The question is which biaxial strain in the (0001) plane brings the density of Sc2GaIn2N5 (R3m) to 6.71 g/cm³, within 0.01 g/cm³. Calculations with LDA in VASP 6.6.1 answer it. Runs are possible only at -0.75, 0, +0.75 and +1.5 %.

At 0 %, the first result is 6.86 g/cm³. The value so far is too high. It is known that stretching a crystal usually lowers its density. This points to +1.5 %. The run there gave 6.71 g/cm³. This matches the target within the tolerance. The search ends here.